At which strain along [001] under uniaxial stress does the density of V3Ni2 (I4/mmm) reach 7.61 g/cm³, within 0.01 g/cm³? We answer this with PBEsol calculations in the unnamed plane-wave code. The available settings are -1, 0, +1 and +2 %, and no others can be used for a run.

We begin with 0 %, which gives 7.64 g/cm³.

So far the result is too high. We know that stretching a crystal usually lowers its density, and this tells us which side to move to. The next setting is +1 %, and it gives 7.61 g/cm³. This matches the target of 7.61 g/cm³ within the tolerance, so the search stops after two runs.